This search goes through 16 crystals that contain oxygen to find a formation energy of −0.713 eV/atom within 0.100 eV/atom. The calculations use PBE in GPAW, one candidate at a time. The candidates and their known mean atomic masses are listed below.

| candidate | structure | mean atomic mass (u) |
|---|---|---|
| Sr2ZrPbO6 | C2/m | 57 |
| RuSnPb2O6 | P4/mmm | 73 |
| MgGeO3 | C2/c | 29 |
| LaNbO4 | P2/c | 49 |
| MgSi2GeO6 | R3 | 25 |
| SiGeO4 | P2/c | 27 |
| BaCo2Bi2O | P4/mmm | 115 |
| AlAuO2 | P6_3/mmc | 64 |
| ZrAl2PbO6 | R32 | 45 |
| Ba3Hf3Al2O2 | P-4m2 | 103 |
| Mg2ZrSiO6 | R3 | 26 |
| Si4BiSb3O14 | R-3m | 41 |
| InCu7O4 | C2/m | 52 |
| ScAlO3 | R32 | 24 |
| Ba2NbFeO6 | Amm2 | 52 |
| CdSnO2 | I4mm | 66 |

Earlier results for crystals that contain oxygen show that those with a higher mean atomic mass mostly have a higher formation energy. This guides the choice among the candidates.

The first candidate is LaNbO4, with a formation energy of −3.159 eV/atom. The value lies below the target. The next choice is BaCo2Bi2O, with a higher mean atomic mass of 115 u. It gives −0.286 eV/atom. Drawing a straight line through the last two results gives a mean atomic mass near 105 u. Ba3Hf3Al2O2, with a mean atomic mass of 103 u, is the nearest candidate left and yields −0.674 eV/atom. The result agrees with the target of −0.713 eV/atom within the tolerance. This crystal is the one looked for.